I look among 9 crystals that contain lithium for one with a band gap of 0.873 eV, within 0.200 eV. Each candidate is calculated separately with r2SCAN in the unnamed code. The table below lists the formation energy of each candidate, taken from earlier calculations.

| candidate | structure | formation energy (eV/atom) |
|---|---|---|
| LiAlTe2 | P3m1 | −0.706 |
| LiSiBO4 | I-4 | −2.773 |
| Li2NbVO6 | R-3 | −2.567 |
| SrLi2Ta2Te7 | I4/mmm | −0.549 |
| Sr2Li2SeSF2 | P4mm | −2.760 |
| NaLiSe2 | P-3m1 | −0.978 |
| LiSc2Rh | Heusler | −0.572 |
| Li13Al5 | P-3m1 | −0.114 |
| Li2Mg | cubic Laves | 0.004 |

To pick candidates, I rely on what earlier results show for crystals that contain lithium: those with a higher formation energy mostly have a smaller band gap.

My first calculation is for Li13Al5, which gives 0.000 eV.

Since the value is too low, I move to SrLi2Ta2Te7, whose formation energy is lower at −0.549 eV/atom. The result is 0.000 eV.

This is too low, so I take a crystal with a lower formation energy next: NaLiSe2, whose formation energy is −0.978 eV/atom. It gives 0.687 eV.

It matches the target of 0.873 eV within the tolerance, so this is the crystal I was looking for.